## Choosing the strain along [001] under uniaxial stress that gives ZrSnPb2O6 (P4mm) a target density

The aim is to find the strain along [001] under uniaxial stress at which the density of ZrSnPb2O6 (P4mm) reaches 8.662 g/cm³ within 0.008 g/cm³. Each run uses PBEsol in VASP 6.6.1. Only the settings -3.6, -2.4, -1.2 and 0 % are available for calculation.

At 0 %, the first run yields 8.505 g/cm³. The last result was too low. The relevant physical fact is that stretching a crystal usually lowers its density. Accordingly, -1.2 % was chosen next. This run gave 8.554 g/cm³. The last two runs, joined by a straight line, point to about -3.8 %. The closest available setting, -3.6 %, gives 8.657 g/cm³. The deviation from 8.662 g/cm³ is within the tolerance. In total, the search took three runs.

The table below lists all runs described above in the order in which they were made.

| strain (%) | density (g/cm³) |
|---|---|
| 0 | 8.505 |
| -1.2 | 8.554 |
| -3.6 | 8.657 |